Calculations with PBE in CP2K 2026.2 were used to find the pressure at which the mean nearest-neighbour distance of TaVO5 (I4mm) is 1.795 Å, within 0.003 Å. There are no runs outside 0, 4, 8 and 16 GPa, so intermediate settings cannot be checked.

Starting at 16 GPa gives 1.753 Å.

The value so far is too low. Since pressure usually brings the atoms closer together, the next setting to try is 4 GPa, which gives 1.794 Å. This meets the target within the tolerance. Total: two runs.